Biaxial strain in the (001) plane required for a target volume per atom in Sr2MgCd3Bi2Sb2 (Cm)

The question addressed is at which biaxial strain in the (001) plane the volume per atom of Sr2MgCd3Bi2Sb2 (Cm) comes to 30.21 Å³, within 0.05 Å³. It is answered with PBEsol calculations in the unnamed code. No settings other than -1.6, -0.8, 0, +0.8 and +1.6 % can be used for runs.

The search is started at 0 %, where 30.46 Å³ is obtained. The value obtained so far is too high. Since stretching a crystal usually gives it more volume, −1.6 % was run next, and 29.96 Å³ was obtained.

A linear estimate from the last two runs places the target at about −0.80 %. The run is made at −0.8 %, the nearest available setting, and gives 30.21 Å³. The tolerance is met, and the search is concluded after three runs.